This study searches 9 crystals with the wurtzite structure for a band gap of 3.77 eV within 0.20 eV. Each candidate is evaluated in turn with mBJ as implemented in VASP. The geometries used here were obtained from earlier relaxations with PBE. For each candidate, the mean atomic mass is available in advance and is shown below.

```
candidate	mean atomic mass (u)
GaN	42
InSb	118
AlAs	51
BN	12
MgS	28
HgS	116
SiGe	50
ZnSe	72
PbS	120
```

In the case of crystals with the wurtzite structure, earlier work shows that a higher mean atomic mass is largely associated with a smaller band gap, and the search is steered accordingly. We begin with SiGe, for which the band gap is 1.01 eV. Since the result lies below the target, the next candidate should have a lower mean atomic mass. The choice is BN (12 u), giving 6.72 eV. A linear estimate from the last two results suggests that the target corresponds to a mean atomic mass near 32 u. The nearest remaining candidate is MgS, with 28 u, which yields 4.99 eV. Joining the two most recent results with a straight line indicates a mean atomic mass of roughly 39 u. GaN, at 42 u, is the closest remaining choice and returns 2.92 eV. The search concludes without identifying a suitable crystal. The data gathered so far, together with the search criterion, place the required mean atomic mass in the range 28 u to 42 u, yet no candidate still awaiting calculation lies in this range. The nearest value, 2.92 eV, belongs to GaN.